Among 12 films with (100) faces that contain germanium, one with a work function of 4.51 eV, within 0.04 eV, is wanted. Calculations with PBEsol in GPAW treat one candidate at a time.

The mean nearest-neighbour distance of each candidate has been calculated before. The table that follows reports these results.

```
candidate        crystal structure   film  mean nearest-neighbour distance (Å)
HfNiGe2(100)                Pmn2_1  3.9 Å                                2.403
K3AuGe4(100)                  Pmmn  9.9 Å                                2.789
NbReGe4(100)                  C2/m  8.3 Å                                2.653
TiNiGe2(100)                Pmn2_1  7.7 Å                                2.453
VMoGe4(100)                 P2_1/m  6.3 Å                                2.536
Si3Ge2C(100)                 I-4m2  9.1 Å                                2.146
NaAlGe(100)                 P4/nmm  6.2 Å                                2.740
Si2Ge2SnC(100)                Imm2  5.4 Å                                2.172
MnAlGe(100)                 P4/nmm  3.8 Å                                2.492
TaMoSi2Ge2(100)               C2/m  8.1 Å                                2.584
LaFeGe3(100)                  I4mm  8.6 Å                                2.482
NiPtSiGe(100)               Pmn2_1  3.6 Å                                2.366
```

Among films with (100) faces that contain germanium, a larger mean nearest-neighbour distance has in earlier results mostly gone together with a smaller work function. The search draws on this tendency.

1. For K3AuGe4(100), the first candidate, the calculation yields 2.95 eV.
2. Since the value is too low, the next candidate should have a smaller mean nearest-neighbour distance. For Si2Ge2SnC(100) (2.172 Å), the result is 4.74 eV.
3. The value lies above the target. A larger mean nearest-neighbour distance is called for, and NiPtSiGe(100), at 2.366 Å, gives 4.87 eV.
4. For NiPtSiGe(100), the value moved the wrong way. So the mean nearest-neighbour distance does not decide the matter alone. The search proceeds. The next candidate, MnAlGe(100), has a larger mean nearest-neighbour distance of 2.492 Å, since the last result was too high. It gives 4.54 eV.

The result falls within the tolerance around the target. This crystal is therefore the one looked for, found after four runs.